### Search over biaxial strain in the (001) plane for a chosen Fermi velocity of ReW3 (P2/m)

At which biaxial strain in the (001) plane does the Fermi velocity of ReW3 (P2/m) come to 5.974 ×10⁵ m/s, within 0.010 ×10⁵ m/s? The search answers this with PBEsol calculations in the unnamed code. Calculations are available only at -1, 0, +1 and +2 %.

Run 1 is at 0 % and gives 6.149 ×10⁵ m/s. The value so far is above the target. The direction of change is not yet known. A second run at −1 % gives 6.242 ×10⁵ m/s. The straight line through the last two points gives +1.9 %. The nearest possible setting is +2 %. There the value is 5.968 ×10⁵ m/s. The target of 5.974 ×10⁵ m/s is reached within the tolerance. The search ends after three runs.

For reference, the following table gives every run in the order in which it was made.

| strain (%) | mean Fermi velocity (×10⁵ m/s) |
|---|---|
| 0 | 6.149 |
| −1 | 6.242 |
| 2 | 5.968 |